# Effect of share of Te replaced by Se on the mean nearest-neighbour distance of IrTe2 (C2/m)

The share of Te replaced by Se is varied until the calculated mean nearest-neighbour distance of IrTe2 (C2/m) comes within 0.01 Å of 2.56 Å. All runs use PET-OMat-S in UPET. No settings other than 0, 16.7, 50, 83.3 and 100 % are accessible to calculation.

Starting at 0 %, the calculation gives 2.66 Å. At the limit of the range the value obtained was higher than required. The search therefore moves inward to 16.7 %, for which the calculation gives 2.62 Å. A straight line through the last two runs reaches the target at about 42 %. The nearest available setting, 50 %, gives 2.56 Å. As this is within the tolerance of the target value, no further runs were made. The search required three runs.